Here we search 9 germanium vacancies for one with a defect formation energy of 12.473 eV, with a tolerance of 0.400 eV. Each step is an LDA calculation in VASP for a single candidate.

The table below lists the maximum shift of a host atom of each candidate, taken from earlier calculations.

\begin{tabular}{lrrr}
\hline
candidate & crystal structure & defect & max. shift of a host atom (Å) \\
\hline
Pt6SiGe2 & P-62m & Ge vacancy, cell of 26 atoms & 0.5 \\
GeSnO4 & Cmmm & Ge vacancy, cell of 23 atoms & 0.2 \\
Si3Ge2C & P3m1 & Ge vacancy (site 2 of 2), cell of 23 atoms & 0.6 \\
Zn2GeSnO6 & R3 & Ge vacancy, cell of 39 atoms & 0.3 \\
SiGe & R3m & Ge vacancy (next to 1 Ge and 3 Si), +2.4\% biaxial strain in the (0001) plane, cell of 31 atoms & 0.2 \\
Ge2Sn & P3m1 & Ge vacancy (next to 4 Ge), cell of 23 atoms & 2.0 \\
GeBiSbTe4 & – & Ge vacancy, sheet, cell of 27 atoms & 0.3 \\
Mg2TiGeO6 & R3 & Ge vacancy, cell of 39 atoms & 0.3 \\
Si3Ge4Sn & P-43m & Ge vacancy, cell of 31 atoms & 1.5 \\
\hline
\end{tabular}

Earlier results for germanium vacancies show that those with a larger maximum shift of a host atom mostly have a lower defect formation energy. We can use this to guide our choice.

Our first calculation is for the Ge vacancy in Ge2Sn, with a result of 1.588 eV. The result is below the target. Following the rule of thumb, we move to a smaller maximum shift of a host atom and choose the Ge vacancy in Pt6SiGe2 (0.5 Å), which gives 2.609 eV. Since the value falls short, we look for a smaller maximum shift of a host atom. The Ge vacancy in GeSnO4 has 0.2 Å, and its result is 12.409 eV. This lies within the tolerance, so the search ends with this crystal.